Which of 9 crystals that contain mercury has a Debye temperature of 232 K, to within 5 K? Candidates are calculated one after another with Stillinger-Weber in LAMMPS 22 Jul 2025. Earlier calculations provide the volume per atom for every candidate, as given in the following table.

| candidate | volume per atom (Å³) |
|---|---|
| Zn3HgTe2S2 (P3m1) | 25.4 |
| Hg5Te4Se (Cm) | 32.5 |
| ZnCd2HgSe4 (Cm) | 26.5 |
| Zn3HgTe4 (P3m1) | 29.6 |
| Zn2CdHgS4 (P-42m) | 22.2 |
| Zn3Cd2HgS6 (P1) | 22.3 |
| CdHg5Te6 (P31m) | 33.7 |
| Zn3CdHgS5 (R3m) | 21.7 |
| Zn3HgTe2SeS (Cm) | 26.0 |

Earlier results for crystals that contain mercury show that those with a larger volume per atom mostly have a lower Debye temperature. This trend guides the choice of the next candidate.

Calculated first, Zn3CdHgS5 gives a Debye temperature of 298 K. That is too high, so the next candidate has a larger volume per atom: ZnCd2HgSe4, at 26.5 Å³. It gives 234 K. This lies within the tolerance around the target of 232 K, so this crystal is the one sought. The search required two runs.